Finding a crystal with a given band gap among crystals of four elements

We have 8 crystals of four elements and want the one with a band gap of 2.78 eV, allowing 0.10 eV. The band gap is calculated with SG4 in VASP for one candidate at a time. The structures used here come from an earlier relaxation with r2SCAN.

For every candidate, the mean atomic mass is known in advance. Here are the values:

| candidate | structure | mean atomic mass (u) |
|---|---|---|
| Ba3AsPS8 | P3m1 | 60 |
| Mg3ZnSe2S2 | C2 | 45 |
| InAu3BiSb | Cmmm | 173 |
| Na3TaSe3S | R3m | 65 |
| Hf4BiAsP2 | P-6m2 | 132 |
| In4CdSb4S | R3m | 109 |
| HfGeN2O | Cc | 59 |
| ScIn2Cu3O6 | C2/m | 47 |

Among crystals of four elements, earlier results show the band gap mostly falling as the mean atomic mass rises: a higher mean atomic mass usually means a smaller band gap. This guides the search.

Our first run is for HfGeN2O, which gives 3.52 eV. We need a lower result, which points to a higher mean atomic mass. Na3TaSe3S, with 65 u, gives 2.84 eV. The result is within the tolerance, and this crystal is the one the search was after.